The question was which of 9 crystals that contain titanium had a formation energy of -1.30 eV/atom, within 0.06 eV/atom. I calculated the formation energy for one candidate at a time with PBEsol in VASP.

Earlier calculations had given the volume per atom for every candidate, listed below.

```
candidate,structure,volume per atom (Å³)
MgTi2Ga,I-4m2,16.643
HfTiCu2Ge2,I4mm,14.950
SrTi2GeO6,P4/mmm,11.579
TiSnPb2O6,P4/mmm,12.813
Zr3Ti2N5,C2/m,10.886
Ti2Co12P7,P-6,10.878
HfTiGe2,Amm2,16.895
HfTi2C2,P6_3/mmc,13.144
TiNb2N3,P-3m1,10.099
```

For crystals that contain titanium, a larger volume per atom had mostly gone with a higher formation energy in earlier results. I chose candidates with that in mind. The search began with MgTi2Ga, for which I got -0.10 eV/atom. Since the value was too high, I went for HfTi2C2, with a smaller volume per atom of 13.144 Å³. It came out at -0.76 eV/atom. A linear estimate from the previous two results put the target at a volume per atom near 10.281 Å³. Next was TiNb2N3, whose volume per atom of 10.099 Å³ was the closest left, and it came out at -1.47 eV/atom. The last two points, on a straight line, pointed to a volume per atom of about 10.828 Å³. Among the remaining crystals, Ti2Co12P7 with 10.878 Å³ was closest. It gave -0.83 eV/atom. No untried candidate had a volume per atom between 10.099 Å³ and 10.878 Å³, which is where the results and the search rule placed the crystal we were after. I closed the search at that point. The closest value came from TiNb2N3, at -1.47 eV/atom.